Candidates for a given density of states near the Fermi level from crystals of space group C2/m

The goal is to find, among 13 crystals of space group C2/m, a crystal with a density of states near the Fermi level of 0.135 states/eV per atom. A deviation of 0.020 states/eV per atom is accepted. The density of states near the Fermi level of each candidate is computed separately with rVV10 in VASP. Below, the candidates are listed with their known mean atomic mass.

```
candidate  mean atomic mass (u)
MoSn2Se6                   89.7
ScBN2                      20.9
VSnS4                      49.6
HfVS4                      59.6
SbBr3O                     75.5
VPt2S6                     70.4
NiSbS3                     55.3
MnPSe3                     64.6
SiSeBr2                    66.7
TaPt2S6                    84.8
CdFeBr4                    81.3
B2AsN                      27.6
Pt2MoS6                    75.4
```

Earlier results for crystals of space group C2/m show that those with a higher mean atomic mass mostly have a higher density of states near the Fermi level. This trend guides the choice of candidates. Candidate one is TaPt2S6. Its calculated density of states near the Fermi level is 0.589 states/eV per atom. This is too high. A crystal with a lower mean atomic mass is next: B2AsN, with 27.6 u. It gives 0.147 states/eV per atom. The tolerance is met by this crystal. The search took two runs in total.